At which biaxial strain in the (001) plane does the volume per atom of B6PN5 (Cm) come to 7.14 Å³, within 0.03 Å³? This is determined here with GFN1-xTB calculations carried out in tblite 0.8.0. It should be kept in mind that the runs are restricted to the settings -2.4, -1.2, 0, +1.2 and +2.4 %.

The initial run is made at 0 % and gives 6.88 Å³.

Stretching a crystal usually gives it more volume, as is known from physics. With the current value too low, this fixes the side on which the next setting lies, and +1.2 % was therefore run. Its result was 7.01 Å³.

Drawing a straight line through the last two runs places the target near +2.4 %. The closest setting that can be used is +2.4 %, and there the result is 7.14 Å³.

With this result the target of 7.14 Å³ is met within the tolerance, and the search ends.